We have 11 crystals that contain barium. We look for one with a maximum zone-centre phonon frequency without LO shift of 367 cm⁻¹, within 20 cm⁻¹. Each candidate is calculated separately with MACE-MPA-0, using MACE.

We already know the bulk modulus of every candidate from earlier calculations. The values are as follows.

<table>
<tr><th>candidate</th><th>structure</th><th>bulk modulus (GPa)</th></tr>
<tr><td>Ba3Hf2PbO9</td><td>P4/mmm</td><td>134.0</td></tr>
<tr><td>Ba4BiPO</td><td>I4mm</td><td>33.7</td></tr>
<tr><td>BaSrHfSnO6</td><td>P4/mmm</td><td>146.0</td></tr>
<tr><td>BaPd2SbP</td><td>P4mm</td><td>49.1</td></tr>
<tr><td>Ba2NbAlO6</td><td>P4/mmm</td><td>143.9</td></tr>
<tr><td>Ba3Zr2PbO9</td><td>P-3m1</td><td>132.4</td></tr>
<tr><td>BaNaCePO6</td><td>F-43m</td><td>134.1</td></tr>
<tr><td>Ba2SrZr3O9</td><td>P-3m1</td><td>151.6</td></tr>
<tr><td>BaLi4Se2I2</td><td>P4/mmm</td><td>22.2</td></tr>
<tr><td>BaLi5</td><td>P6/mmm</td><td>11.6</td></tr>
<tr><td>BaSr2Ti3O9</td><td>P-3m1</td><td>173.8</td></tr>
</table>

To choose, we look at earlier results for crystals that contain barium. There, a higher maximum zone-centre phonon frequency without LO shift mostly goes with a higher bulk modulus.

The search begins with Ba3Zr2PbO9, which gives 725 cm⁻¹.

This is too high. So we pick a crystal with a lower bulk modulus: BaLi4Se2I2, with 22.2 GPa. It gives 374 cm⁻¹.

This crystal is the one we were looking for.